Which of 9 crystals of three elements has a minimum direct gap of 2.604 eV, within 0.200 eV? The minimum direct gap is calculated with HSE06@PBE in GPAW, one candidate at a time. All calculations used structures relaxed beforehand with PBEsol.

The mean atomic mass of each candidate, known beforehand, is listed here.

```
candidate,structure,mean atomic mass (u)
InAlN2,R-3m,42.5
NaLaO2,R-3m,48.5
MgSiO3,Imm2,20.1
Li7TaO6,R3,23.3
Zn5CdSe6,P3m1,76.1
Na2HF,P4/mmm,16.5
ZnGa2Te4,I-4,102.2
SnSiO4,P-42_1m,35.1
YOF,R-3m,41.3
```

Among crystals of three elements, a higher mean atomic mass has mostly gone with a smaller minimum direct gap in earlier results, and the search uses this as a guide.

The first candidate is YOF, with a minimum direct gap of 6.832 eV. To bring the value down, ZnGa2Te4 is chosen for its higher mean atomic mass of 102.2 u. It yields 1.862 eV. Too low. Next is Zn5CdSe6, whose mean atomic mass is lower at 76.1 u. Result: 1.877 eV. The result falls short of the target. Moving to a lower mean atomic mass, we take NaLaO2 (48.5 u), which gives 5.924 eV. After four runs, the search ends without a match. The results and the guiding rule place the required mean atomic mass between 48.5 u and 76.1 u, but no untried candidate falls in that interval. The nearest value came from Zn5CdSe6, with 1.877 eV.